# Which biaxial strain in the (001) plane gives Cu3Au (Cu3Au type) the wanted volume per atom

At which biaxial strain in the (001) plane does the volume per atom of Cu3Au (Cu3Au type) reach 13.094 Å³, within 0.010 Å³? We answer this with PBEsol calculations in GPAW. We can run the calculation at -1.6, -0.8, 0, +0.8 and +1.6 %, but not at any other setting.

Starting from 0 %, the calculation returns 12.985 Å³. Setting +0.8 % is tried next and gives 13.040 Å³. The choice follows from the last result being too low, since stretching a crystal usually gives it more volume. Drawing a straight line through the last two points gives about +1.59 %. The nearest setting we can use, +1.6 %, yields 13.093 Å³. With this, the target is met and the search is complete.